Finding the biaxial strain in the (0001) plane that gives GaCuS2 (R-3m) the wanted density

Using r2SCAN in VASP, we look for the biaxial strain in the (0001) plane at which the density of GaCuS2 (R-3m) equals 5.354 g/cm³ to within 0.020 g/cm³. Keep in mind that calculations are available only at -3, -1.5, 0, +1.5 and +3 %, so the answer has to be one of these settings.

The first run, at 0 %, gives 5.248 g/cm³. So far the result is too low. Recall that stretching a crystal usually lowers its density. Following that, we try -3 % next and obtain 5.449 g/cm³. Fitting a straight line to the last two results suggests -1.6 %. Rounding to the nearest available setting, we run -1.5 % and get 5.347 g/cm³. That is within the tolerance, which ends the search after three runs.

For reference, here are all the runs in the order they were carried out.

| strain (%) | density (g/cm³) |
|---|---|
| 0 | 5.248 |
| -3 | 5.449 |
| -1.5 | 5.347 |